### ZrHfS4 (P-3m1): finding the biaxial strain in the (0001) plane that gives a chosen band gap

This section determines the biaxial strain in the (0001) plane at which ZrHfS4 (P-3m1) attains a band gap of 1.475 eV, with a tolerance of 0.010 eV. All runs use G0W0@PBE in ABINIT. The calculations start from structures relaxed with another method, PBE+D3(BJ). Calculations can be run only at the settings -1.6, -0.8, 0, +0.8 and +1.6 %.

Starting at 0 %, we obtain 1.544 eV.
The value exceeds the target. To learn the direction, we try -1.6 %, which gives 1.410 eV.
The last two runs define a straight line. It meets the target at roughly -0.82 %, so the next run is at -0.8 %. The value is 1.476 eV.
This meets the target of 1.475 eV within the tolerance. The search stops after three runs.